For 13 crystals that contain cadmium, a Young's modulus of 91.7 GPa is sought, within 5.0 GPa. One candidate at a time is calculated, using MACE-MPA-0 in MACE. Values of volume per atom from earlier calculations are available for all candidates. They are shown here.

```
candidate          volume per atom (Å³)
InCdSbS (R3m)                      31.2
BaCd3Te4 (Pm-3m)                   33.5
CaZn5CdCo5 (P3m1)                  15.1
Mg2ZnCdO4 (Imm2)                   10.9
Ta2Cd2O7 (Fd-3m)                   13.3
Zn2Cd2HgS5 (R3m)                   23.9
Ba3CdO4 (Pm-3m)                    20.1
Mg2Zn3CdO6 (P31m)                  13.0
ZnCd2O3 (Immm)                     12.4
Cd4Se3S (Pm-3m)                    23.0
MgZnCd2O4 (P1)                     14.5
LiCdH2 (P4/mmm)                    12.2
CdSiH2O4 (Pm)                       8.6
```

Among crystals that contain cadmium, a larger volume per atom has mostly been found together with a lower Young's modulus. The choice of candidates is guided by this.

For CdSiH2O4, taken first, a Young's modulus of 164.8 GPa is found. This is too high. So a crystal with a larger volume per atom is taken next: Ba3CdO4, with 20.1 Å³. It gives 90.2 GPa. The crystal sought has therefore been found.